This section determines the biaxial strain in the (110) plane at which ZnSiAs2 (I-42d) attains a mean nearest-neighbour distance of 2.37 Å, with a tolerance of 0.01 Å. All runs use PET-OMat-S+D3(BJ) in UPET 0.3.1. Calculations can be run only at the settings -3.6, -2.4, -1.2 and 0 %.

A first calculation at -3.6 % gives 2.34 Å. At this stage the value is too low. Because stretching a crystal usually moves its atoms apart, the search moves to -1.2 %. The result is 2.37 Å. This value is close enough to the target of 2.37 Å. No further run is needed.